This search determines the strain along [111] under uniaxial stress that brings the volume per atom of SrTe (rock salt) to 38.309 Å³, within 0.020 Å³. Calculations use PBE and are performed in VASP. Runs are available only at the following settings: -1, 0, +1 and +2 %.

At 0 %, the calculated value is 37.990 Å³. The current result is too low. It is known that stretching a crystal usually gives it more volume. Accordingly, +2 % is chosen next. Result: 38.296 Å³. The search is terminated: the tolerance is satisfied after two runs.